Searching among crystals that contain nitrogen for a chosen minimum direct gap

Among 11 crystals that contain nitrogen, I looked for one with a minimum direct gap of 1.49 eV within 0.10 eV, calculating the minimum direct gap with RPBE in Quantum ESPRESSO 7.5 for one candidate at a time. All calculations start from structures that I relaxed previously with PBE.

The following table lists the mean atomic mass, already known for every candidate.

```
candidate,structure,mean atomic mass (u)
Al7BN8,P3m1,19
YInN2,P4/nmm,58
YScAlN3,Pmmm,34
AlGaBN3,P3m1,25
Y3Sc4InN8,Pm,42
Ga3AlN4,Pm,37
ScInN2,R-3m,47
YAl7N8,P3m1,24
Mg3Al2N4,C2/c,20
Al5GaN6,R32,24
Mg3Ga2N4,C2/c,30
```

I chose candidates using a trend seen in earlier results for crystals that contain nitrogen: those with a higher mean atomic mass mostly have a smaller minimum direct gap.

1. My first calculation was for Y3Sc4InN8, giving 0.58 eV.
2. This is too low, so I turned to a crystal with a lower mean atomic mass: YScAlN3, whose mean atomic mass is 34 u. It gave 0.63 eV.
3. That is too low. Moving to a lower mean atomic mass, I calculated AlGaBN3, whose mean atomic mass is 25 u, and found 3.27 eV.
4. Drawing a straight line through the two most recent points, I expect the target at a mean atomic mass of roughly 31 u. I therefore calculated Mg3Ga2N4, whose mean atomic mass of 30 u is the closest left, and obtained 1.51 eV.

This crystal is therefore the one I was looking for.